**How we set the Young's modulus of GeO2 (rutile) by changing the share of Ge replaced by Si**

What we set out to find was the share of Ge replaced by Si that brought the Young's modulus of GeO2 (rutile) to 485 GPa within 10 GPa, using PBEsol calculations in Quantum ESPRESSO. Only the settings 0, 25, 50, 75 and 100 % are admissible for the calculations.

To begin with we ran at 75 %, and the result was 452 GPa.

The value was below the target, but a single point did not show the direction, so we tried 50 % next and got 401 GPa.

A straight line through the last two runs reached the target at about 91 %. The nearest setting available was 100 %, and it gave 508 GPa.

We had bracketed 485 GPa between the neighbouring settings 75 % and 100 %, but both results missed it by more than the tolerance. 100 % was the closer, with 508 GPa. If we drew a straight line between the two, it met the target at around 90 %.